The aim of this search is a maximum zone-centre phonon frequency without LO shift of 170 cm⁻¹ within 20 cm⁻¹ among 15 crystals of two elements. The maximum zone-centre phonon frequency without LO shift of each candidate was calculated individually with PET-OMAD-S+D3(BJ) in UPET 0.3.1.

From earlier calculations, I have the following values of bulk modulus for the candidates.

| candidate | structure | bulk modulus (GPa) |
|---|---|---|
| CdSe | wurtzite | 56 |
| Sb2S3 | R-3m | 47 |
| CdS | zinc blende | 65 |
| CdSe | zinc blende | 56 |
| GaAs | zinc blende | 70 |
| InAs | wurtzite | 59 |
| AlN | wurtzite | 202 |
| InSb | wurtzite | 42 |
| AlAs | wurtzite | 70 |
| Sb2Se3 | R-3m | 49 |
| GaSb | zinc blende | 53 |
| GaP | zinc blende | 84 |
| InP | wurtzite | 70 |
| SnC7 | P-43m | 285 |
| InN | zinc blende | 138 |

In earlier results for crystals of two elements, the ones whose bulk modulus is higher mostly have a maximum zone-centre phonon frequency without LO shift that is higher. This trend, which I apply only within crystals of two elements, guided the choice. The first candidate is SnC7, whose maximum zone-centre phonon frequency without LO shift comes out as 1139 cm⁻¹. Because this is too high, I picked InSb next, with a lower bulk modulus (42 GPa). The calculation yields 182 cm⁻¹. The search therefore ends here, with this crystal as the one sought.